Finding the biaxial strain in the (100) plane at which KPH2SO3 (Cm) reaches a target band gap

At which biaxial strain in the (100) plane does the band gap of KPH2SO3 (Cm) come to 5.939 eV, within 0.006 eV? This was determined from HSE06@PBE calculations in GPAW. All calculations were performed on structures relaxed beforehand with PBEsol. Only the settings 0, +1, +2 and +3 % are accessible in the present set of runs.

We started at 0 %, which gives 5.982 eV.

+1 % was tried next, because the first run, made at the end of the range of settings, gave a value that was too high and left candidates on one side only. It gave 5.939 eV. The result agrees with the target of 5.939 eV within the tolerance, so the search stopped here.